Biaxial strain in the (100) plane needed for a chosen maximum zone-centre phonon frequency without LO shift in ZrPdS4 (P2/m)

Target: a maximum zone-centre phonon frequency without LO shift of 326.18 cm⁻¹ for ZrPdS4 (P2/m), within 0.70 cm⁻¹. Setting: biaxial strain in the (100) plane. Method: rVV10 in the unnamed code. For this, the options are -1.2, 0, +1.2 and +2.4 %, with nothing outside that list.

The first run, at +1.2 %, gives 315.88 cm⁻¹. The value is too low so far. One run is not enough to tell which direction helps, so we try 0 % next, which gives 321.39 cm⁻¹. Using a straight line through the two latest runs, the estimate is about -1.0 %. The nearest setting available is -1.2 %. Result: 325.77 cm⁻¹. This result is within tolerance, and the search is done.

The table that follows gathers the runs described above, listed in the order they were made.

```
strain (%),"max. phonon at Γ, no LO shift (cm⁻¹)"
1.2,315.88
0,321.39
-1.2,325.77
```